## Selection among films that contain iron by net spin moment per atom

This section searches 14 films that contain iron for a net spin moment per atom of 2.068 μB within 0.070 μB, calculating one candidate after another with PBE in VASP.

Values of density of states near the Fermi level for the candidates, from earlier calculations:

```
candidate      crystal structure                     film  DOS within 0.2 eV of the Fermi level (states/eV per atom)
Fe3Ni2(110)               I4/mmm                    3.5 Å                                                       1.08
Fe2Co5(100)                 C2/m                    3.9 Å                                                       1.50
TaFeN2(11-20)              P-6m2                    7.4 Å                                                       0.56
Fe2TeO6(001)            P4_2/mnm                    4.5 Å                                                       0.34
Fe5Ni(100)                  Cmmm                    4.0 Å                                                       0.93
GaFe3(111)                     –   8 Å, Fe at the surface                                                       0.92
FeNi2(111)                     –  12 Å, Fe at the surface                                                       1.46
FeCo4(001)                  Immm                    6.3 Å                                                       1.12
Fe4Ni3(110)                 C2/m                   11.8 Å                                                       1.01
FeCoB2(100)               Pmn2_1                    6.0 Å                                                       0.64
Fe2SnSb3(010)                  –  13 Å, Sn at the surface                                                       0.80
FeNi2Pt(110)                Pmmm                    8.5 Å                                                       1.10
Fe3Ni2Pt(100)               Cmmm                    7.3 Å                                                       1.09
FeCo2Pt(110)                   –   8 Å, Pt at the surface                                                       1.03
```

Earlier results for films that contain iron show that those with a higher density of states near the Fermi level mostly have a larger net spin moment per atom. This guides the choice of the next candidate. Fe2SnSb3(010) is calculated first. Its net spin moment per atom is 0.342 μB. The value is below the target, which calls for a higher density of states near the Fermi level. Fe2Co5(100), at 1.50 states/eV per atom, gives 2.102 μB. This is the crystal sought. The search is complete after two runs.